## Target density: candidates among crystals of space group R-3c that contain fluorine

The task is to find a density of 8.014 g/cm³, within 0.200 g/cm³, among 9 crystals of space group R-3c that contain fluorine. Candidates are calculated one at a time using PBE in VASP 6.6.1.

For every candidate, the mean atomic mass is known beforehand and given below.

| candidate | mean atomic mass (u) |
|---|---|
| In3F2 | 76.5 |
| Bi2F3 | 95.0 |
| Sn2F3 | 58.9 |
| LiZnF3 | 25.9 |
| Ba2F3 | 66.3 |
| Na3SF | 24.0 |
| Ta3F2 | 116.2 |
| In3F | 90.9 |
| Sc2F3 | 29.4 |

Earlier results for crystals of space group R-3c that contain fluorine show that those with a higher mean atomic mass mostly have a higher density. This guides the choice of candidates.

Starting with Na3SF, we obtain 2.220 g/cm³. The value is short of the target, so we pick In3F, whose mean atomic mass is higher at 90.9 u. The calculation gives 6.303 g/cm³. The result falls short of the target. We move to a higher mean atomic mass and take Ta3F2 (116.2 u), which yields 12.569 g/cm³. A straight line through the last two results puts the target at a mean atomic mass of about 97.8 u. Of the remaining candidates, Bi2F3 comes nearest (95.0 u), and it gives 7.918 g/cm³. This is within the tolerance, so this crystal is the one sought.